Which thickness of a film with (11-20) faces puts the work function of TaN (WC type) where we want it

At what thickness of a film with (11-20) faces does TaN (WC type) reach a work function of 4.45 eV, to within 0.01 eV? Calculations with PBE in Quantum ESPRESSO can settle this. The choice is limited to 4.4, 5.9, 7.4 and 8.9 Å, so any answer has to be one of those.

A first calculation at 4.4 Å comes out at 4.18 eV. Since the opening run sat at an extreme of the available settings and fell short, there is only one direction left to go. The next choice is therefore 5.9 Å, which gives 4.39 eV. The last step helped but fell short, so the next run goes further, to 8.9 Å. The result is 4.45 eV. The result is within the tolerance around the target, which ends the search after three runs.